We search 16 crystals that contain bismuth for one with a band gap of 0.81 eV, within 0.10 eV, computing candidates one by one with r2SCAN in VASP.

Known values of mean atomic mass for all candidates:

| candidate | structure | mean atomic mass (u) |
|---|---|---|
| HfZnBi | P4/mmm | 151.0 |
| AlAu2BiO4 | P-3m1 | 86.7 |
| SiBi12O20 | I23 | 86.5 |
| KTi2BiO6 | P4/mmm | 44.0 |
| InBiO3 | Cm | 74.4 |
| In4BiSbP2 | Pmm2 | 106.5 |
| BaCdBiF | P4/nmm | 119.4 |
| Ca6PbBiN2 | Fm-3m | 68.5 |
| RbK2Bi | Heusler | 93.2 |
| Ga4Bi2SbP | I-42m | 106.2 |
| Al3BiSbAs | P3m1 | 81.1 |
| BiClF2 | P4/mmm | 70.6 |
| AlBiAsP | R3m | 85.5 |
| BaNaZrBiO6 | F-43m | 55.7 |
| Ag2AuBi | F-43m | 155.4 |
| Ca2TaBiO6 | C2/m | 56.6 |

Among crystals that contain bismuth, a higher mean atomic mass has mostly gone with a smaller band gap in earlier results, and the search uses this as a guide.

For HfZnBi, the first candidate, the result is 0.00 eV. With the result too low, we turn to In4BiSbP2, which has a lower mean atomic mass (106.5 u). Result: 0.00 eV. Below target, so we choose a lower mean atomic mass. SiBi12O20 (86.5 u) gives 2.87 eV. A straight line through the last two results puts the target at a mean atomic mass of about 100.9 u. Of the candidates left, Ga4Bi2SbP comes nearest with 106.2 u, and it gives 0.00 eV. The linear estimate from the last two results is a mean atomic mass of about 100.6 u. RbK2Bi, with 93.2 u, is nearest among those left and gives 0.76 eV. The search is therefore over: this crystal meets 0.81 eV.